**Matching a target electron affinity among films with (010) faces that contain sulfur**

To find which of 10 films with (010) faces that contain sulfur came to an electron affinity of 3.969 eV, within 0.060 eV, candidates were calculated singly in SIESTA with PBE. The crystal structures had been relaxed with PBEsol before these calculations.

Values of band gap from earlier calculations were available for all candidates and are given below.

\begin{tabular}{lrrr}
\hline
candidate & crystal structure & film & band gap (eV) \\
\hline
Zn5TeSe3S(010) & Imm2 & 4.0 Å & 2.4 \\
Cu2SnS3(010) & Cc & 17.1 Å & 0.2 \\
Ge4Te2SeS(010) & Cm & 8.0 Å & 0.7 \\
BaSrZn2S2O2(010) & Amm2 & 7.7 Å & 2.4 \\
Pb6SeS5(010) & C2/m & 12.6 Å & 1.0 \\
MnSbS2Br(010) & C2/m & 3.8 Å & 1.1 \\
Ga2S3(010) & Cc & 9.6 Å & 2.1 \\
CuAsS(010) & Pnma & 5.6 Å & 1.0 \\
SnS(010) & Pnma & 4.0 Å & 1.2 \\
Zn2CdHgS4(010) & Cm & 3.9 Å & 2.8 \\
\hline
\end{tabular}

For films with (010) faces that contain sulfur, earlier results indicated that the electron affinity was mostly smaller where the band gap was larger. This rule guided the search. SnS(010) was calculated first. Its electron affinity was 3.845 eV. The value lay below the target, so Pb6SeS5(010), with a smaller band gap (1.0 eV), followed. It gave 3.304 eV. Contrary to the rule of thumb, Pb6SeS5(010) gave a value further from the target. The band gap alone did not decide the outcome. To raise the value, Cu2SnS3(010) was calculated next, its band gap being 0.2 eV and thus smaller. The result was 4.793 eV. From the last two results, a straight line gave a band gap of about 0.6 eV for the target. Ge4Te2SeS(010), at 0.7 eV, was the nearest remaining crystal and gave 3.970 eV. This was the crystal sought, and the search ended after four runs.